### Finding the strain along [0001] under uniaxial stress that gives YSc2N3 (P-3m1) a chosen volume per atom

Using PBEsol in the unnamed code, I searched for the strain along [0001] under uniaxial stress at which YSc2N3 (P-3m1) has a volume per atom of 12.241 Å³, with a tolerance of 0.010 Å³. For this part of the report, the only settings that could be modelled were -2, -1, 0, +1 and +2 %.

The search began with a run at 0 %, giving 12.172 Å³. It is known that stretching a crystal usually gives it more volume. As the result up to this point was too low, this pointed towards +2 %, which gave 12.324 Å³. A linear estimate based on the last two runs gives about +0.9 %. The nearest available setting is +1 %, and there the result is 12.247 Å³. The result is within the tolerance of the target, so the search finished after three runs.

The table below lists all of the runs described above, in the order in which they were carried out.

```
strain (%)  volume per atom (Å³)
0                         12.172
2                         12.324
1                         12.247
```